A formation energy of -2.482 eV/atom, within 0.100 eV/atom, is wanted from one of 12 crystals that contain barium. Calculations with PBEsol in VASP 6.6.1 test the candidates one after another.

From earlier calculations, the candidates have these volumes per atom:

\begin{tabular}{lr}
\hline
candidate & volume per atom (Å³) \\
\hline
Ba2HfGeO6 (P4/mmm) & 13.13 \\
BaNaRePbO6 (F-43m) & 13.82 \\
BaZrPt4 (F-43m) & 18.85 \\
BaPbPI (Pmm2) & 45.53 \\
Ba2ZrMoO6 (Fm-3m) & 13.83 \\
BaAgAs (P6\_3/mmc) & 26.70 \\
BaSrCr2O6 (Fm-3m) & 11.33 \\
BaCaC2O6 (R-3m) & 13.87 \\
Ba2TaIrO6 (P4/mmm) & 13.28 \\
Ba2Hg3As2O2 (I4/mmm) & 21.52 \\
Ba2ZrTiO6 (Amm2) & 13.93 \\
BaGa2 (P4/nmm) & 27.16 \\
\hline
\end{tabular}

Among crystals that contain barium, those with a larger volume per atom mostly have a higher formation energy, according to earlier results. The search follows this.

1. We start with BaCaC2O6, which gives -2.341 eV/atom.
2. The value is too high. Next comes Ba2HfGeO6, whose volume per atom is smaller, at 13.13 Å³. It gives -2.905 eV/atom.
3. That is too low. So we take a crystal with a larger volume per atom: BaNaRePbO6, at 13.82 Å³. It gives -1.891 eV/atom.
4. This lies above the target. We move to a smaller volume per atom and pick Ba2TaIrO6 (13.28 Å³). It gives -2.450 eV/atom.

So this crystal is the one. The search took four runs.